### Target effective electron mass among crystals that contain oxygen

The aim is to find a crystal among 12 crystals that contain oxygen whose effective electron mass is 0.35 mₑ, accurate to 0.02 mₑ. Candidates are run one at a time with PBE in GPAW 26.7.0. Before these calculations, all structures had been relaxed using PBEsol.

Earlier calculations provide the minimum direct gap for every candidate, shown here.

```
candidate  structure  minimum direct gap (eV)
Hf2SiGeO8       Cmm2                     2.66
MgZn2O3           R3                     1.54
Ge2SnO6           C2                     2.79
Li2NbBiO6         R3                     1.73
Li2AuAsO4      P-42m                     0.49
ZnO         wurtzite                     0.79
AlInO3        I4/mcm                     0.91
TaNbAg2O6         R3                     1.74
Li5AgSO2      P4/mmm                     2.64
Mg4SiGeO8       P3m1                     4.05
Sr2TiPbO6       I4/m                     1.83
Cs2PbO3         Cmcm                     1.67
```

Earlier results for crystals that contain oxygen show that those with a larger minimum direct gap mostly have a larger effective electron mass, which guides the choice.

A first calculation, for TaNbAg2O6, yields an effective electron mass of 0.61 mₑ. Since the value is too high, a crystal with a smaller minimum direct gap comes next. That is Li2AuAsO4, at 0.49 eV, and it yields 0.36 mₑ. The result meets the target of 0.35 mₑ, so this is the crystal we wanted.